We search 11 crystals that contain cadmium for one whose volume per atom equals 19.73 Å³ within 0.70 Å³. Each candidate requires a calculation with PBEsol, carried out in VASP 6.6.1.

The mean atomic mass is already known for each candidate and is listed below.

| candidate | structure | mean atomic mass (u) |
|---|---|---|
| Zr5CdPb3 | P6_3/mcm | 132.2 |
| MgCd5 | P-62m | 97.7 |
| CdFeO2 | P4/mmm | 50.1 |
| MgCdNiO3 | Cmcm | 40.6 |
| CdCu2SiS4 | Pmn2_1 | 49.5 |
| ZnCdSi2O6 | Cm | 33.0 |
| ZrCd2 | I4/mmm | 105.3 |
| ZrCdCu2Te4 | Aem2 | 105.1 |
| Mg3Cd3As4 | P-42m | 71.0 |
| MgCd2P2 | P-3m1 | 62.2 |
| Cd5Te4Se | I-4 | 115.1 |

The choice is guided by earlier results for crystals that contain cadmium, which show that those with a higher mean atomic mass mostly have a larger volume per atom.

We begin with ZrCd2, which gives 20.46 Å³.

The value is above the target, which points to a lower mean atomic mass. Accordingly, ZrCdCu2Te4 (mean atomic mass 105.1 u) is calculated and gives 29.33 Å³.

The calculation for ZrCdCu2Te4 does not follow the rule of thumb, since it moved away from the target. The mean atomic mass alone is therefore not decisive, and the search continues. Since the value lies above the target, MgCd2P2 follows, with its lower mean atomic mass of 62.2 u. It yields 20.12 Å³.

This crystal is therefore the one that was sought, and the search ends here.